The target is a volume per atom of 22.628 Å³ ± 0.060 Å³ for AlGa4InAs2P4 (Cm). The biaxial strain in the (100) plane is varied, and each setting is evaluated with MACE-MPA-0 in MACE. No settings other than -2, -1, 0, +1 and +2 % are accessible in the calculations.

The first run, at -2 %, gave 22.011 Å³. It is known that stretching a crystal usually gives it more volume. Because the current value is too low, -1 % was chosen next, and it yielded 22.320 Å³. Joining the last two results by a straight line puts the target at roughly 0.0 %. At 0 %, the nearest available setting, the result was 22.629 Å³. The required value of 22.628 Å³ is reproduced within the tolerance. No further settings were tried.